We want the share of Fe replaced by Al that brings the net spin moment per atom of FeCo (CsCl type) to 0.8 μB, with a tolerance of 0.1 μB. To find it, we run calculations with PBE in FLEUR MaX-R8.1 at several settings. For this exercise, a calculation can be done at 0, 25, 50 and 75 %, but not in between or beyond these values.

At 25 %, the first calculation gives 1.8 μB.

We are above the target and need a second point to find the direction. At 75 %, the result is 0.6 μB.

Now the target is bracketed by 25 % and 75 %. We pick 50 %, between the two, and get 1.2 μB.

No setting meets the target. The neighbouring settings 50 % and 75 % give results on either side of 0.8 μB, yet both miss the tolerance. Of the two, 75 % comes closest with 0.6 μB. Drawing a straight line between them, we would expect the target at about 67 %.